# Setting the lattice parameter a of Mg (hcp) by adjusting the share of Mg replaced by Zn

At which share of Mg replaced by Zn does the lattice parameter a of Mg (hcp) reach 3.197 Å, within 0.020 Å? Calculations with PBE in the unnamed code answer this. Runs are possible at 0, 12.5, 75 and 100 % and at no other setting.

Starting at 100 %, we obtain 2.683 Å.

Next comes 75 %, which gives 2.874 Å. It is chosen because the first run, made at the extreme setting, gave a value that was too low, so only settings on the opposite side are left to try.

A straight line through the last two runs reaches the target at about 33 %. The nearest available setting is 12.5 %, which gives 3.140 Å.

The direction was right, the step too short. A run at 0 %, further in the same direction, gives 3.189 Å.

Since this value lies within the tolerance, no further run is needed.